**Strain along [0001] under uniaxial stress and the maximum zone-centre phonon frequency without LO shift of MoC (WC type)**

The task is to find the strain along [0001] under uniaxial stress at which MoC (WC type) has a maximum zone-centre phonon frequency without LO shift of 581.7 cm⁻¹, within 0.8 cm⁻¹. The runs use PBE in VASP 6.6.1. The set of possible settings is fixed. It consists of -1, -0.5, 0, +0.5 and +1 %.

First run: 0 %, giving 591.3 cm⁻¹.

The result exceeds the target. To find the direction, a second run is made at +1 %. Result: 582.1 cm⁻¹. The target was 581.7 cm⁻¹. This result is within the tolerance, so the search ends.